The aim is a crystal among 13 crystals of four elements whose effective electron mass is 0.304 mₑ, within 0.040 mₑ. The effective electron mass is obtained with PBE+D3 in CP2K 2026.2 for one candidate after another. Structures used here come from an earlier relaxation with PBE. The table lists the minimum direct gap of each candidate from earlier calculations.

<table>
<tr><th>candidate</th><th>minimum direct gap (eV)</th></tr>
<tr><td>Al2Ga2InAs5 (Cm)</td><td>0.50</td></tr>
<tr><td>ZnHgPbTe3 (P3m1)</td><td>0.54</td></tr>
<tr><td>Rb6AlGaO6 (Cm)</td><td>2.42</td></tr>
<tr><td>Bi3SbTe5Se (Cm)</td><td>0.51</td></tr>
<tr><td>BaMgC2O6 (R-3m)</td><td>4.19</td></tr>
<tr><td>AlGaIn2S6 (Cm)</td><td>1.26</td></tr>
<tr><td>Cd3HgSe2S2 (Cm)</td><td>0.30</td></tr>
<tr><td>MgAl4SnO8 (F-43m)</td><td>2.02</td></tr>
<tr><td>Al3GaIn2As6 (Cm)</td><td>0.50</td></tr>
<tr><td>Cs6ZnCdBr10 (I-42m)</td><td>3.30</td></tr>
<tr><td>Li2MgSi2O6 (R-3)</td><td>3.89</td></tr>
<tr><td>MgZnAl4O8 (F-43m)</td><td>4.29</td></tr>
<tr><td>SrCaSn2O6 (I-42m)</td><td>1.72</td></tr>
</table>

For crystals of four elements, earlier results link the minimum direct gap to the effective electron mass: where the minimum direct gap is larger, the effective electron mass is mostly larger. The choice of candidates follows this.

For AlGaIn2S6, the first candidate, the effective electron mass comes out as 0.166 mₑ. This is too low, so a crystal with a larger minimum direct gap is next: SrCaSn2O6, at 1.72 eV. It gives 0.276 mₑ. This crystal meets the target of 0.304 mₑ, so the search stops here.